One at a time, 12 crystals that contain aluminium are calculated with PBEsol+D3(BJ) in SIESTA 5.4.2 until one has a band gap of 0.54 eV, within 0.05 eV. The structures used here were relaxed in advance at the PBEsol level.

The table lists the mean atomic mass of each candidate, which is already known.

```
candidate,mean atomic mass (u)
AlIn4P5 (Cm),64
AlInAs2 (P-4m2),73
InAlN2 (P3m1),42
AlP (wurtzite),29
Al2GaSbP2 (I-4m2),51
AlGa2Sb3 (Imm2),89
Al2InAs3 (I-4m2),66
Al2GaIn2As5 (R3m),73
Al3GaInAs5 (Imm2),64
AlGa2InAs4 (Pm),73
Al3AsP2 (Cm),36
AlGa2In3As6 (P1),80
```

Earlier results suggest a rule for crystals that contain aluminium. Those with a higher mean atomic mass mostly show a smaller band gap, and the next candidate is picked accordingly. Starting with AlIn4P5, the result is 1.16 eV. Since the value is too high, AlGa2Sb3 is chosen for its higher mean atomic mass of 89 u. Its result is 0.54 eV. Having found the crystal that meets the target, the search stops after two runs.